### Finding a specified ionisation energy among films with (100) faces

This protocol describes a search through 10 films with (100) faces for an ionisation energy of 8.13 eV, within 0.10 eV. The candidates are calculated one by one with Quantum ESPRESSO 7.5 at the LDA level.

For each candidate, the band gap is known from previous calculations, as listed here.

| candidate | crystal structure | film | band gap (eV) |
|---|---|---|---|
| Al2Ga2InP5(100) | Imm2 | 3.9 Å | 1.6 |
| YSc5N6(100) | C2/m | 9.6 Å | 0.2 |
| ZnHgF4(100) | Cmmm | 3.5 Å | 0.7 |
| Zn4CdSe5(100) | I-4m2 | 6.0 Å | 1.6 |
| RbGaClF3(100) | – | 7 Å, Cl at the surface | 4.9 |
| KAuCl4(100) | I4/mcm | 10.6 Å | 1.4 |
| GaIn2P3(100) | Imm2 | 8.0 Å | 1.2 |
| ZnGeN2(100) | Pna2_1 | 8.1 Å | 1.1 |
| SiO2(100) | P4_12_12 | 4.9 Å | 5.8 |
| Pb5SeS4(100) | I4/mmm | 8.3 Å | 1.0 |

Previous results for films with (100) faces suggest a rule we can use here: a larger band gap mostly comes with a higher ionisation energy. We pick candidates accordingly. Run 1: Al2Ga2InP5(100), which gives 5.63 eV. We are below the target and go to a larger band gap: the calculation for RbGaClF3(100), with a band gap of 4.9 eV, yields 8.19 eV. The search is complete: this is the crystal we were after, found after two runs.